Goal: find, among 11 crystals of space group P3m1, one with a band gap of 0.62 eV (±0.10 eV). Each candidate is calculated in turn with GLLB-SC in GPAW 26.7.0. Geometries come from an earlier relaxation with PBEsol. The mean atomic mass is already known for each candidate:

```
candidate   mean atomic mass (u)
Hf2Si3C5                    50.1
Ca2PCl                      36.6
Al2GaBN4                    23.8
AlGa3Sb4                    90.4
ZnCd2SeS2                   72.2
ZnCd2Te2Se                 104.1
Mg4TeSeS2                   46.0
Al2AsP                      40.0
AlTlAsP                     84.3
CdSiCS                      46.1
Zn3Te2S                     80.6
```

For crystals of space group P3m1, previous calculations show mean atomic mass and band gap mostly moving in opposite directions: a higher mean atomic mass, a smaller band gap. The choice follows from that.

I started with Ca2PCl. Its band gap comes out as 3.81 eV. Too high. A higher mean atomic mass should help, so AlGa3Sb4 (90.4 u) comes next and yields 0.40 eV. A linear estimate from the last two points gives a mean atomic mass of about 86.9 u. AlTlAsP (84.3 u) is nearest and gives 0.64 eV. It matches 0.62 eV, which ends the search after three runs.